At which biaxial strain in the plane normal to [001] does CdS (wurtzite) reach a width of the top valence band of 1.63 eV, within 0.01 eV? This is determined by calculations with PBE in the unnamed plane-wave code. No runs are provided outside the set -4.11, -2.85, -1.49 and 0 %.

Run 1: -2.85 %, result 1.71 eV.
Too high. To find the direction, the next run is made at -4.11 %, giving 1.83 eV.
From the last two points, a straight line predicts the target at about -2.0 %. Running at -1.49 %, the nearest available value, gives 1.63 eV.
The result matches 1.63 eV within the tolerance. The search ends after three runs.